Selecting from crystals that contain sulfur by minimum direct gap

The target is a minimum direct gap of 1.32 eV, with a tolerance of 0.07 eV, among 14 crystals that contain sulfur. Each candidate is calculated in turn with HSE06@PBE in GPAW. The geometries come from an earlier relaxation with PBEsol.

Known values of mean atomic mass for all candidates are listed here.

| candidate | mean atomic mass (u) |
|---|---|
| ZrS2 (Fd-3m) | 51.78 |
| Zn2BeCd3S6 (P3m1) | 55.78 |
| Zn3CdTeS3 (P3m1) | 66.54 |
| Mg6TeSe4S (P3m1) | 51.78 |
| Hg4SiS6 (Cc) | 92.98 |
| Na3LiS4 (P-6m2) | 25.52 |
| ZrS2 (P4_2/nmc) | 51.78 |
| InCd2AgS4 (Pmn2_1) | 71.97 |
| Na2YS2F (Cmmm) | 36.33 |
| Li2Mg2CS (P4mm) | 17.76 |
| Zn2SeS (P-4m2) | 60.45 |
| Cd2HgSe2S (Imm2) | 102.57 |
| Mg3SeS2 (I-4m2) | 36.00 |
| Mg3TeSeS (Imm2) | 51.92 |

For crystals that contain sulfur, earlier results suggest that the minimum direct gap is mostly smaller where the mean atomic mass is higher. Candidates are chosen with this in mind. For InCd2AgS4, the first candidate, the result is 1.80 eV. The result exceeds the target. Moving to a higher mean atomic mass, the next candidate is Hg4SiS6 (92.98 u), which gives 1.28 eV. This is the crystal that was looked for, so the search ends here.